The question is: what biaxial strain in the (100) plane brings the density of HfO2 (P4_2/nmc) to 10.957 g/cm³, to within 0.020 g/cm³? The calculations use PBEsol in VASP. The available settings are -3.6, -2.4, -1.2 and 0 %. Values between them cannot be run.

Starting at 0 %, the calculation gives 10.797 g/cm³. The next run uses -1.2 % and gives 10.956 g/cm³. This choice follows from two facts: the value so far is too low, and stretching a crystal usually lowers its density. This lies within the tolerance around the target, and the search is complete after two runs.